At which share of Ge replaced by C does the transverse speed of sound of SiGe (zinc blende) reach 7.5 km/s, within 0.2 km/s? I ran PBEsol calculations in GPAW 26.7.0 to find out. The settings we could run are 0, 25, 75 and 100 %. Nothing in between was computed.

Starting at 0 % gives 3.8 km/s. First run: an extreme setting, and the value is too low. There is nothing further out in that direction, so the search moves the other way. 25 % gives 4.0 km/s. Still short of the target in the right direction, so I continued to 75 % and got 5.4 km/s. Right direction, not far enough yet. Going on to 100 % gives 7.6 km/s. Close enough to the target of 7.5 km/s. Done after four runs. For exactly 7.5 km/s, interpolation between the runs gives roughly 98.9 %.

A summary of each run follows, listed in the order it was done.

| share replaced (%) | transverse speed of sound (km/s) |
|---|---|
| 0 | 3.8 |
| 25 | 4.0 |
| 75 | 5.4 |
| 100 | 7.6 |